To find the strain along [11-20] under uniaxial stress at which the volume per atom of La2YAl3O9 (P-3m1) is 10.772 Å³, within 0.007 Å³, I ran a series of calculations with SevenNet-l3i5 in SevenNet. I should add that I can only run the calculations at -0.8, 0, +0.8 and +1.6 % and at nothing in between.

The first run, at +1.6 %, gave 10.910 Å³. The value so far was too high, and since stretching a crystal usually gives it more volume, the next setting had to lie on the side that corrects this. I chose +0.8 %, which gave 10.865 Å³. Drawing a straight line through the last two results puts the target at roughly -0.85 %. The closest setting I could use was -0.8 %, and there the result was 10.776 Å³. Since this lies within the tolerance, the search was complete after three runs.